What biaxial strain in the (110) plane gives ZnS (zinc blende) a density of 4.058 g/cm³, within 0.007 g/cm³? Stillinger-Weber calculations in LAMMPS provide the answer. Calculations are available only at -2, -1, 0, +1 and +2 %.

The first run, at 0 %, gives 4.097 g/cm³. The value so far is too high. Since stretching a crystal usually lowers its density, the next setting is +1 %, which gives 4.059 g/cm³. This meets the target: at +1 % the value is 4.059 g/cm³, found after two runs.